For Ga7InSe8 (P3m1), I look for the biaxial strain in the (0001) plane that brings the minimum direct gap to 0.97 eV, with a tolerance of 0.04 eV. Each run is a PBE+D3(BJ) calculation in GPAW 26.7.0. For this question, I am limited to -4.5, -3, -1.5 and 0 %.

The first run, at 0 %, gives 0.66 eV. At the extreme setting I started from, the result was too low. With just one direction left open, -1.5 % is next, and it gives 1.00 eV.

That meets the tolerance, and the search is complete. Interpolating between the runs, I would reach exactly 0.97 eV at about -1.37 %.